Target: a density of states near the Fermi level of 0.51 states/eV per atom for NbVCN (P3m1), within 0.01 states/eV per atom. Setting: biaxial strain in the (0001) plane. Method: PBEsol in Quantum ESPRESSO. Runs can be done only at -3, -1.5, 0, +1.5 and +3 %, and at no other settings.

The search opens with a run at -3 %. The result is 0.43 states/eV per atom. Run one used an extreme setting, and its value was too low. That leaves settings on one side only, and -1.5 % comes next, giving 0.46 states/eV per atom. A linear estimate from the last two runs points to about +1.0 %. The closest setting we can use is +1.5 %, and it gives 0.56 states/eV per atom. The last two runs, joined by a straight line, suggest about 0.0 %. At 0 %, the nearest setting on offer, the result is 0.51 states/eV per atom. Close enough to 0.51 states/eV per atom, so no further runs are needed.